### Searching crystals that contain phosphorus for a given effective hole mass

Aim: among 10 crystals that contain phosphorus, find one with an effective hole mass of 0.771 mₑ, within 0.020 mₑ. Candidates are calculated one by one with revTPSS in VASP. Geometries come from an earlier relaxation with r2SCAN.

Values of band gap for the candidates come from earlier calculations and are given below.

```
candidate           band gap (eV)
In3AsP2 (Imm2)               0.36
Ga4In4As3P5 (Amm2)           0.68
Al2Ga3InP6 (Cm)              1.45
Ge2PN3 (P2_1)                0.92
Al7Sb2As2P3 (R3m)            0.34
Ga4In4AsP7 (Pm)              0.98
AlIn2SbP2 (I-4m2)            0.51
Lu2BeP2S (P-6m2)             0.91
Si2PN3 (P2_1)                2.07
Y2BeP2S (P-6m2)              1.04
```

Earlier results for crystals that contain phosphorus show that those with a larger band gap mostly have a larger effective hole mass. This guides the choice here, though the rule is drawn from crystals that contain phosphorus only.

For Y2BeP2S, the first candidate, the effective hole mass is 0.482 mₑ. Below the target, so the search moves to a larger band gap. Al2Ga3InP6, with 1.45 eV, gives 0.332 mₑ. The result for Al2Ga3InP6 moved away from the target, against the rule of thumb. So band gap is not all that counts. The search continues. Since the value is too low, Si2PN3 is chosen for its larger band gap of 2.07 eV. Its result is 0.773 mₑ. That result meets the target of 0.771 mₑ, and the search stops after three runs.